The goal was to find, among 13 crystals of four elements, a crystal with a band gap of 0.90 eV, give or take 0.20 eV. Candidates were calculated one by one with GLLB-SC in GPAW. All crystal structures had been relaxed beforehand using r2SCAN. Each candidate's mean atomic mass was already available and is listed below.

| candidate | structure | mean atomic mass (u) |
|---|---|---|
| Sr2HfTiO6 | Fm-3m | 49.8 |
| Ge6SnPbTe8 | Cm | 111.4 |
| Ti4Pb2O9F2 | C2/m | 46.3 |
| YGaIn2N4 | Pm | 55.5 |
| SrTl2PbI6 | C2/m | 146.5 |
| AlGaB4N6 | Pm | 18.7 |
| Zn6Te3Se2S | P3m1 | 80.4 |
| CaHfAl2O6 | R32 | 36.9 |
| CaMg2AsP | P3m1 | 38.9 |
| Zn2SiSnN4 | Pc | 41.7 |
| MgPbTeSe | R3m | 109.5 |
| Zn6WMoN8 | Pm | 49.0 |
| Mg3HgSe2S2 | Cm | 61.9 |

Earlier results for crystals of four elements showed that those with a higher mean atomic mass mostly had a smaller band gap, and this guided the choice. The search began with Zn6WMoN8, which gave 3.48 eV. With the result too high, the next pick was Ge6SnPbTe8, whose mean atomic mass was higher at 111.4 u. It gave 0.90 eV. With that result, the search had found its crystal after two runs.